I am searching 10 crystals that contain calcium for a formation energy of −3.2628 eV/atom, within 0.1000 eV/atom, calculating one candidate at a time with PBEsol in VASP.

I collected the mean nearest-neighbour distance of the candidates from earlier calculations:

| candidate | structure | mean nearest-neighbour distance (Å) |
|---|---|---|
| CaMg2P2 | P-3m1 | 2.6419 |
| CaCoNiSb2 | I-4m2 | 2.6439 |
| SrCaHfTiO6 | F-43m | 2.1218 |
| CaPbS2 | R-3m | 2.8638 |
| SrCaLi4Nb4O14 | Amm2 | 1.9793 |
| CaMgO2 | Pmmn | 2.1730 |
| Ca2H3NO6 | P-62m | 1.3216 |
| CaTiO3 | R3c | 1.9701 |
| Ca2TiReO6 | Fm-3m | 2.0952 |
| CaCd2S3 | Cmmm | 2.5893 |

Earlier results for crystals that contain calcium show that those with a larger mean nearest-neighbour distance mostly have a higher formation energy. I use this to choose the next candidate.

The first candidate is CaMg2P2, and its formation energy comes out as −0.9729 eV/atom.

That is too high, so next is a crystal with a smaller mean nearest-neighbour distance: CaTiO3, at 1.9701 Å. It gives −3.2732 eV/atom.

CaTiO3 meets the target with −3.2732 eV/atom, after two runs.